The pressure at which the lattice parameter a of Al2In (I4/mmm) reaches 3.0105 Å, within 0.0060 Å, is sought by calculations with PET-OMAD-S in UPET 0.3.1. No settings other than 0, 4, 8 and 12 GPa were considered in the runs.

The search is started at 12 GPa, which gives 2.8808 Å. It is known that pressure usually shortens the lattice parameters. As the current value is too low, 4 GPa is run next and gives 2.9573 Å.

The target is estimated at about −1.6 GPa by a straight line through the last two points. A run at 0 GPa, the nearest available setting, gives 3.0079 Å. This result lies within the tolerance, so no further runs are made.